# The minimum direct gap of Sc3Al2N5 (C2/m) as a function of strain along [100] under uniaxial stress

The aim of this series is to determine at which strain along [100] under uniaxial stress the minimum direct gap of Sc3Al2N5 (C2/m) reaches 1.49 eV, within 0.01 eV. Calculations with PBEsol in Quantum ESPRESSO 7.5 are used to answer this. The available settings are limited to -0.75, 0, +0.75 and +1.5 %, and calculations at intermediate values are not possible.

The initial run was made at 0 % and produced 1.44 eV. The value falls short of the target, but from one run it cannot be told which way to go. A second calculation at -0.75 % was carried out for this reason and yielded 1.49 eV. The result is within the tolerance, so no further runs are required.